This section determines the pressure at which the mean nearest-neighbour distance of SnGeSiC (Pmm2) reaches 2.109 Å, within 0.004 Å. The question is answered by calculations with PET-MAD-S 1.6 in UPET 0.3.1. For this purpose, computations are limited to the values 0, 4, 8, 12 and 16 GPa.

An initial calculation at 4 GPa yields 2.101 Å. The result so far is too low. The relation that pressure usually brings the atoms closer together determines the side on which the search continues, and the calculation at 0 GPa yields 2.122 Å. No available setting reproduces the target of 2.109 Å within the tolerance. It lies between the results for the neighbouring settings 0 GPa and 4 GPa, of which 4 GPa comes closer, giving 2.101 Å. A straight line through the two results reaches the target at approximately 2.5 GPa.